The density of MnTe (NiAs type) is to be brought to 6.543 g/cm³, within 0.010 g/cm³, by a suitable choice of biaxial strain in the (0001) plane. The calculations use PBE in GPAW. The choice is limited to -3, -2, -1 and 0 %, since these are the only settings at which runs can be made.

A first run is made at −2 %. It gives 6.697 g/cm³. Here the value is too high, and stretching a crystal usually lowers its density. This points to 0 % as the next setting, which yields 6.542 g/cm³. This meets the target of 6.543 g/cm³ within the tolerance, and no further runs are needed.